The task is to find the pressure that brings the lattice parameter a of Si3Ge2SnC2 (Amm2) to 3.7703 Å within 0.0030 Å. I use SCAN in VASP for each run. Only the following settings can be computed: 0, 1.5, 3 and 6 GPa.

Starting at 6 GPa, I get 3.7319 Å. With the value too low, I use the fact that pressure usually shortens the lattice parameters and pick 3 GPa next. This gives 3.7567 Å. The straight line through the last two runs crosses the target at about 1.4 GPa. I therefore calculate at 1.5 GPa, the nearest setting, which yields 3.7710 Å. This is within the tolerance, so the search ends here after three runs.